We look for the biaxial strain in the (001) plane at which C (diamond) has a mean nearest-neighbour distance of 1.552 Å. A deviation of up to 0.002 Å is accepted. The calculations use SCC-DFTB in DFTB+ 25.1. We can run calculations at the following settings only: 0, +1.2, +2.4 and +3.6 %.

The first run is at 0 %. It gives 1.540 Å. The current value is too low. From physics, stretching a crystal usually moves its atoms apart. The search therefore moves to +1.2 %. This run gives 1.551 Å. That meets the target of 1.552 Å. No further runs are needed.